Crystals of space group Imm2: selection by Debye temperature

One of 12 crystals of space group Imm2 is to be found whose Debye temperature is 572.30 K, to within 20.00 K. SevenNet-0 calculations in SevenNet treat one candidate at a time.

From earlier calculations, the candidates have the following volumes per atom:

| candidate | volume per atom (Å³) |
|---|---|
| ZnHg2Te2S | 30.85 |
| Cd2SnTe2Se | 28.33 |
| SrLaBi | 37.12 |
| HfSiGeSnO8 | 10.69 |
| NaLaSn2O6 | 13.32 |
| TaNb3N4 | 10.95 |
| Al2In3As4P | 26.29 |
| ZrTi2NbO8 | 11.78 |
| NbAlO4 | 17.24 |
| YSc2In2N5 | 12.82 |
| GaInCu2O4 | 12.84 |
| AlGaAuSb3 | 30.47 |

Since earlier results for crystals of space group Imm2 mostly pair a larger volume per atom with a lower Debye temperature, the search is guided by the volume per atom.

1. The first candidate is NbAlO4. Its Debye temperature comes out as 409.46 K.
2. Since the value is too low, the next candidate has a smaller volume per atom: HfSiGeSnO8, with 10.69 Å³. Result: 610.57 K.
3. A straight line through the last two results puts the target at a volume per atom of about 11.94 Å³. Of those left, ZrTi2NbO8 (11.78 Å³) is nearest and gives 584.32 K.

That is the crystal we were looking for, found after three runs.